At which biaxial strain in the (11-20) plane does LiO (P6_3/mmc) have a mean nearest-neighbour distance of 1.801 Å, within 0.001 Å? To find out, we run BEEF-vdW calculations in VASP 6.6.1 at several settings. Here the available settings are -1, 0, +1 and +2 %, and results exist for no others.

The search opens with a run at 0 %, which gives 1.812 Å. The result up to now is too high. It is known that stretching a crystal usually moves its atoms apart, so the setting should be changed in that sense, and we therefore try -1 %, obtaining 1.801 Å. The result agrees with 1.801 Å to within the tolerance, and no further runs are needed.